There are 9 crystals of space group P-4m2 that contain nitrogen to choose from, and the goal is a lattice parameter c of 4.4158 Å within 0.0500 Å. Candidates are calculated in turn with r2SCAN+rVV10 in VASP.

Every candidate has a known mean atomic mass, shown in the following table.

<table>
<tr><th>candidate</th><th>mean atomic mass (u)</th></tr>
<tr><td>GaAlN2</td><td>31</td></tr>
<tr><td>In2AsN</td><td>80</td></tr>
<tr><td>Ga2PN</td><td>46</td></tr>
<tr><td>B2PN</td><td>17</td></tr>
<tr><td>ScAlN2</td><td>25</td></tr>
<tr><td>Al2PN</td><td>25</td></tr>
<tr><td>In2PN</td><td>69</td></tr>
<tr><td>B2AsN</td><td>28</td></tr>
<tr><td>Cu2NF</td><td>40</td></tr>
</table>

In earlier results for crystals of space group P-4m2 that contain nitrogen, the mean atomic mass and the lattice parameter c mostly rise together. A higher mean atomic mass therefore points to a larger lattice parameter c, and that guides the choice.

The first candidate is In2PN, with a lattice parameter c of 5.4038 Å.

The last result lies above the target. Going to a lower mean atomic mass, the choice is GaAlN2 with 31 u, giving 4.4150 Å.

That result is within the tolerance of the target, so this is the crystal the search was after.